Locating the biaxial strain in the (001) plane at which Al6GaSb7 (I-4m2) reaches a set mean nearest-neighbour distance

Question: at which biaxial strain in the (001) plane does the mean nearest-neighbour distance of Al6GaSb7 (I-4m2) reach 2.672 Å, within 0.001 Å? We answer it with calculations using PBEsol in VASP. The available settings are -0.5, 0, +0.5 and +1 %. There are no runs at any other setting.

First run, at 0 %: 2.667 Å. Current value: too low. The physics says that stretching a crystal usually moves its atoms apart, so the next setting is +0.5 %, and it yields 2.672 Å. +0.5 % gives 2.672 Å, which meets the target of 2.672 Å. That took two runs.